At which biaxial strain in the (0001) plane does the in-plane stress of TeSe (P3_221) reach −0.8 GPa, within 0.1 GPa? Calculations with LDA in CP2K answer this. Runs are available only at -1.6, -0.8, +0.8 and +1.6 %.

A first calculation at +1.6 % yields 0.7 GPa.

It is known that more stretching needs more tensile stress. The value so far being too high, +0.8 % was chosen next and gave 0.4 GPa.

A linear estimate points to roughly −2.40 %, so the next run is at the nearest setting, −1.6 %. It gives −0.9 GPa.

The value is close enough to the target, so no further run is needed. The search took three runs.

All runs are listed below in the order in which they were carried out.

| strain (%) | in-plane stress (GPa) |
|---|---|
| 1.6 | 0.7 |
| 0.8 | 0.4 |
| −1.6 | −0.9 |